The question here is which of 11 crystals of space group P4/nmm has a mean nearest-neighbour distance of 2.65 Å, within 0.03 Å. We calculate the mean nearest-neighbour distance for one candidate at a time with r2SCAN in GPAW. The table below gives the mean atomic mass of each candidate, which is known beforehand.

| candidate | mean atomic mass (u) |
|---|---|
| PbBrF | 102 |
| PbClF | 87 |
| SrSbP | 80 |
| NbW | 138 |
| Nb2CN | 53 |
| PbIF | 118 |
| VPdGe | 77 |
| TiSi | 38 |
| TiWN | 82 |
| CeGa2Pd2 | 98 |
| ZrAg | 100 |

For crystals of space group P4/nmm, earlier results suggest that the mean atomic mass and the mean nearest-neighbour distance tend to rise together: a higher mean atomic mass mostly means a larger mean nearest-neighbour distance. That guides which candidate to try.

The first candidate is PbClF, and its mean nearest-neighbour distance comes out as 2.72 Å. Too high, so the next candidate should have a lower mean atomic mass. We take SrSbP (80 u) and get 2.65 Å. This crystal meets the target of 2.65 Å within the tolerance, and the search ends.